The strain normal to the plane of MnCr2Sb3 (P-3m1) is to be brought to −0.3 %, within 0.1 %, by choosing the biaxial strain in the (0001) plane. Each run is a PBEsol calculation in VASP 6.6.1. The runs are restricted to -1, -0.5, +0.5 and +1 %, and no other settings are available.

We start at −1 % and obtain 0.8 %. So far the result is too high, and a crystal that is stretched in a plane usually gets thinner across it. This points to −0.5 %, where we obtain 0.4 %.

Linearly, the target would lie at about +0.37 %. The closest setting available is +0.5 %. It gives −0.3 %. The result agrees with the target of −0.3 % within the tolerance, so no further runs are needed.